For Ga3InTeSe3 (P3m1), the mean nearest-neighbour distance is to be brought to 2.5570 Å, within 0.0010 Å, by varying the biaxial strain in the (0001) plane. Calculations with PET-OMat-S+D3(BJ) in UPET supply the values. Calculations are available only at 0, +1, +2 and +3 %.

The first run, at 0 %, gives 2.5492 Å. The value so far is too low. Since stretching a crystal usually moves its atoms apart, the next setting is +1 %. It gives 2.5564 Å. This meets the tolerance. The search is complete.